Step by step: reaching a chosen strain normal to the plane in Sn5TeSe2S2 (Imm2) by changing the biaxial strain in the (010) plane

At which biaxial strain in the (010) plane does the strain normal to the plane of Sn5TeSe2S2 (Imm2) reach 0.122 %, within 0.020 %? We answer this with calculations using PBEsol in VASP. Runs are available at -1.5, -0.75, +0.75 and +1.5 % and at no other settings.

To begin, we try +0.75 %. The result is -0.103 %. The result is too low, and a crystal that is stretched in a plane usually gets thinner across it. Following that, we choose -1.5 % for the next run and obtain 0.260 %.

A straight line through the last two runs reaches the target at about -0.64 %. The nearest available setting is -0.75 %, which gives 0.135 %. This result is close enough to the target, so the search stops after three runs.